**Finding the biaxial strain in its plane that gives a target mean nearest-neighbour distance for Ga2In2TeSe3 (single layer)**

For Ga2In2TeSe3 (single layer), I searched for the biaxial strain in its plane that gives a mean nearest-neighbour distance of 2.553 Å within 0.001 Å, using PBEsol in VASP. The setting can only take the values 0, +0.75, +1.5 and +3 %.

Starting at 0 % gives 2.526 Å. Current result: too low. Stretching a crystal usually moves its atoms apart, so the correction points one way, and +0.75 % is the next run. It gives 2.533 Å. A straight-line estimate through the last two runs gives about +2.89 %. Running the nearest setting, +3 %, yields 2.553 Å. This meets the target within the tolerance. Total: three runs.